### Determination of the pressure at which ReMoTe4 (P-6m2) attains a given density

The density of ReMoTe4 (P-6m2) is to be brought to 9.784 g/cm³, with a tolerance of 0.050 g/cm³, by varying the pressure. All values are obtained from rev-vdW-DF2 calculations in Quantum ESPRESSO. The settings at which a calculation may be performed are restricted to 0, 2, 4, 6 and 8 GPa.

The first run, at 8 GPa, gives 9.892 g/cm³. The next setting is fixed by the observation that pressure raises the density. As the present value is too high, the run is made at 4 GPa. It gives 9.351 g/cm³.

Since the target falls between the values obtained at 4 GPa and 8 GPa, an intermediate setting, 6 GPa, is chosen. The result is 9.651 g/cm³. Between 6 GPa and 8 GPa, which are neighbours among the available settings, the result passes through 9.784 g/cm³. Neither value is within the tolerance, however. The setting 8 GPa comes closest, giving 9.892 g/cm³. If a straight line is drawn between the two results, the target is met at about 7.1 GPa.